The aim is to find, among 10 crystals that contain arsenic, one with a bulk modulus of 122.3 GPa (tolerance 2.0 GPa). Candidates are calculated one by one using PET-OMAD-S in UPET.

Earlier calculations give the following values of volume per atom for the candidates:

```
candidate           volume per atom (Å³)
Ga3AsN2 (I-4m2)                    14.54
Ga2In4As3N3 (P3m1)                 19.65
ScInAsN (P3m1)                     20.05
Al6As2PN3 (Cm)                     15.28
Al3As2P (Cm)                       22.03
Al5Ga2Sb2As5 (R3m)                 24.39
AlGa3Sb2As2 (Pmm2)                 25.64
Ga2In2SbAs3 (Pmm2)                 26.83
Ga3SbAs2 (I-4m2)                   24.57
CaRu2As2 (I4/mmm)                  17.74
```

For crystals that contain arsenic, earlier results link a larger volume per atom to a lower bulk modulus in most cases, so candidates were chosen with this in mind. Starting with CaRu2As2, the calculated bulk modulus is 103.3 GPa. Too low. Moving to a smaller volume per atom, the search takes Ga3AsN2, at 14.54 Å³, which returns 123.1 GPa. The result lies within the tolerance, which makes this the crystal being looked for.